Our search covers 12 crystals that contain cadmium. The target is an effective electron mass of 0.690 mₑ with a tolerance of 0.020 mₑ. Each step is one calculation with r2SCAN in VASP 6.6.1. Before we begin, it helps to see what is known. Earlier calculations give the following band gaps for the candidates.

```
candidate            band gap (eV)
K2CdSe2O6 (R-3m)             4.428
Zn2CdO3 (R3)                 0.630
AlCd2AgSe4 (I-42m)           1.292
Cd8Te7Se (Pmm2)              1.024
Cd2Ge2N3Cl3 (R3)             1.430
KCdGeO3F (P-6m2)             1.511
ZnCd3HgTe4Se (C222)          0.742
ZnCdC2N4 (R-3m)              2.676
ZnCdHgSe3 (P3m1)             0.366
Zn3CdTeSeS2 (Cm)             0.916
MgZnCd2S4 (Cm)               2.161
Sc3AlCd2O8 (R-3m)            3.052
```

Among crystals that contain cadmium, a larger band gap has mostly gone with a larger effective electron mass in earlier results. This helps us decide which candidate to try.

The first candidate is Cd8Te7Se, which gives 0.090 mₑ. That is too low, so next we pick a crystal with a larger band gap: K2CdSe2O6, at 4.428 eV. It gives 0.679 mₑ. This is within the tolerance of the target, so this crystal is the one we were looking for.